Among 9 crystals of three elements, a crystal with a minimum direct gap of 1.54 eV, within 0.10 eV, was sought. The minimum direct gap was calculated for one candidate at a time with AK13 in VASP 6.6.1. The structures used in these calculations had previously been relaxed with r2SCAN. Each candidate is listed below with its mean atomic mass, which was available before the search.

```
candidate	structure	mean atomic mass (u)
NbRuBi	half-Heusler	134.32
HfIrSb	half-Heusler	164.16
SrAl2C2	P-3m1	33.12
Ga3B2As5	R3m	60.54
TiGe3O8	Pmmm	32.81
ScNbO4	P2/c	33.64
NbRuP	half-Heusler	74.98
CdSiO3	R-3	37.70
CaSnO3	R-3	41.36
```

Within crystals of three elements, earlier results link a higher mean atomic mass to a smaller minimum direct gap in most cases. The candidates were chosen on this basis.

1. The first candidate is CaSnO3, with a minimum direct gap of 4.73 eV.
2. Too high. Moving to a higher mean atomic mass, the next candidate is HfIrSb (164.16 u), which yields 1.28 eV.
3. Too low. Moving to a lower mean atomic mass, the next candidate is NbRuBi (134.32 u), which yields 1.58 eV.

With this result within the tolerance, the search is complete. It required three runs.